### Finding the pressure that gives WMoO6 (P4mm) a chosen lattice parameter c

For WMoO6 (P4mm), we look for the pressure at which the lattice parameter c equals 3.9430 Å within 0.0080 Å. Each run uses PBE in SIESTA. The setting must come from the list 0, 3, 6 and 9 GPa, as these are the only values at which a run is possible.

A first calculation at 3 GPa returns 3.9879 Å. So far the value is too high. Given that pressure usually shortens the lattice parameters, the search turns to 9 GPa, where the calculation yields 3.9093 Å. A linear estimate from the last two runs places the target near 6.4 GPa. We run at 6 GPa, the closest available setting, and obtain 3.9437 Å. This meets the target 3.9430 Å within the tolerance and ends the search after three runs.